Using r2SCAN in the unnamed code, we looked for the biaxial strain in the (10-10) plane at which the density of TeO3 (R-3c) comes to 6.17 g/cm³, allowing a deviation of 0.01 g/cm³. Calculations are available only at -1.6, -0.8, 0, +0.8 and +1.6 %, so the answer is limited to these settings.

The first run, at +0.8 %, gives 6.24 g/cm³. So far the result is too high. Because stretching a crystal usually lowers its density, the search continued with +1.6 % and obtained 6.17 g/cm³. This lies within the tolerance around the target of 6.17 g/cm³, so the search ends after two runs.